Find, among 11 crystals of space group P-3m1, one with an effective hole mass of 0.523 mₑ within 0.040 mₑ. Each candidate is calculated in turn with LDA in GPAW.

From earlier calculations, the candidates have the following values of minimum direct gap.

| candidate | minimum direct gap (eV) |
|---|---|
| WSeS | 1.8 |
| Cs2TiF6 | 5.1 |
| MoSeS | 1.6 |
| GaInSe2 | 0.4 |
| CaAl2C2 | 1.9 |
| Mg4ZnCdO6 | 2.4 |
| MgAl2C2 | 3.0 |
| CaMg2Sb2 | 1.4 |
| MgH2O2 | 4.7 |
| SrAl2C2 | 1.3 |
| BeAl2C2 | 3.0 |

Guide: in earlier results for crystals of space group P-3m1, the effective hole mass is mostly larger where the minimum direct gap is larger. We start with SrAl2C2: 0.473 mₑ. Since the value is too low, CaMg2Sb2 follows, its minimum direct gap being larger at 1.4 eV. It yields 0.207 mₑ. Against the rule of thumb, CaMg2Sb2 lands further from the target. Clearly minimum direct gap alone does not decide, and we continue. To bring the value up, we choose a larger minimum direct gap. CaAl2C2 has 1.9 eV and gives 0.486 mₑ. This is the one looked for. It agrees with 0.523 mₑ within the tolerance.